**Biaxial strain in its plane as a control parameter for the electron affinity of TeI (single layer)**

At which biaxial strain in its plane does the electron affinity of TeI (single layer) reach 4.640 eV, within 0.004 eV? This section answers the question with WC calculations in GPAW. The crystal structures used in these calculations had previously been relaxed with PBEsol. Calculations are available only at -1.5, -0.75, 0, +0.75 and +1.5 %.

Beginning at 0 %, the calculation returns 4.619 eV.

A value below the target after one run leaves the direction open, so the next run is placed at +1.5 %. The result is 4.658 eV.

A linear estimate from the last two runs places the target near +0.81 %. The closest setting that can be used is +0.75 %, and it yields 4.641 eV.

This lies within the tolerance, and the search ends after three runs.